Which of 11 crystals that contain aluminium has a formation energy of -0.40 eV/atom, within 0.10 eV/atom? We answer this by calculating one candidate at a time with r2SCAN+rVV10 in the unnamed code. Previous calculations provide the mean nearest-neighbour distance of all candidates, and we summarise them in the table that follows.

| candidate | structure | mean nearest-neighbour distance (Å) |
|---|---|---|
| AlGaIn2O6 | R3 | 1.948 |
| Zn2AlInO5 | P6_3/mmc | 1.942 |
| ScAl2BiO6 | R3 | 1.949 |
| TiAlCuPt | F-43m | 2.640 |
| AlGa2InO6 | R3 | 1.927 |
| HfAl2SnO6 | P4/mmm | 1.973 |
| AlIn2Fe3Co6 | Immm | 2.466 |
| ScAlSb2O6 | R3m | 1.952 |
| Al2S3 | R-3c | 2.370 |
| Sc3AlInN5 | R3m | 2.202 |
| AlGa2N3 | Fmm2 | 1.818 |

For crystals that contain aluminium, earlier results indicate that the formation energy is mostly higher when the mean nearest-neighbour distance is larger. The next candidate is chosen with this in mind.

We begin with AlGa2InO6. Result: -2.35 eV/atom. Too low. The next candidate should have a larger mean nearest-neighbour distance, so we take AlIn2Fe3Co6, whose mean nearest-neighbour distance is 2.466 Å. Result: -0.12 eV/atom. Joining the two latest results by a straight line, we expect the target near a mean nearest-neighbour distance of 2.398 Å. We take Al2S3, whose mean nearest-neighbour distance of 2.370 Å is nearest, and obtain -1.30 eV/atom. The search ends here without a match. The results so far and the rule that guided the search indicate that the wanted crystal should have a mean nearest-neighbour distance between 2.370 Å and 2.466 Å, but none of the untried candidates falls in that range. The closest result came from AlIn2Fe3Co6, with -0.12 eV/atom. In all, three runs were made.